Here we search for the biaxial strain in the (001) plane that gives ZnCdSeS (Pmm2) a density of 5.14 g/cm³, within 0.01 g/cm³. Each run is a calculation with Stillinger-Weber in LAMMPS 22 Jul 2025. For this question, the runs are limited to -3, -2, -1 and 0 %. Other settings cannot be computed here.

At 0 %, the first calculation gives 5.05 g/cm³.

The current result is too low. We can use what we know, namely that stretching a crystal usually lowers its density, to pick -1 % as the next setting. It gives 5.10 g/cm³.

With a straight line through the two latest results, we expect the target near -1.8 %. The nearest setting we have is -2 %, and there we get 5.16 g/cm³.

So the search ends without a match. The target, 5.14 g/cm³, lies between the results of the neighbouring settings -2 % and -1 %, and neither is close enough. Of the two, -2 % comes closest with 5.16 g/cm³. If we join the two results with a straight line, it crosses the target at about -1.7 %.